Finding a target minimum optical phonon frequency among crystals of two elements

Question: which of 12 crystals of two elements has a minimum optical phonon frequency of 277.8 cm⁻¹, within 10.0 cm⁻¹? The minimum optical phonon frequency is calculated with vdW-DF3-opt2 in Quantum ESPRESSO, one candidate at a time. We start from known values. Earlier calculations give the following volume per atom for the candidates:

| candidate | structure | volume per atom (Å³) |
|---|---|---|
| NbAs | I4_1md | 17.41 |
| TiS2 | rutile | 19.31 |
| InAg3 | Cu3Au type | 18.33 |
| Zr3C2 | P-3m1 | 15.46 |
| AlB2 | P6/mmm | 8.55 |
| Ag3Hg | Cu3Au type | 18.21 |
| BN | P6_3/mmc | 8.86 |
| CO | P2_13 | 20.14 |
| SiSe2 | CdI2 type | 21.62 |
| MgB2 | P6/mmm | 9.52 |
| MoB | Cmcm | 10.29 |
| La4O | Pm-3m | 27.54 |

In crystals of two elements, the minimum optical phonon frequency is mostly lower where the volume per atom is larger. Earlier results show this, and we use it to choose.

First candidate: La4O, giving 78.8 cm⁻¹.

Too low. Next comes a crystal with a smaller volume per atom, Zr3C2 (15.46 Å³). Result: 122.7 cm⁻¹.

The last result is too low. So a crystal with a smaller volume per atom is next: BN, with 8.86 Å³. It gives 51.8 cm⁻¹.

The result for BN moved away from the target. This goes against the rule of thumb. So the volume per atom is not all that counts. The search goes on. Since the result is too low, the next candidate has a smaller volume per atom. This is AlB2, with 8.55 Å³. Its result: 281.7 cm⁻¹.

This crystal matches the target 277.8 cm⁻¹. The search stops after four runs.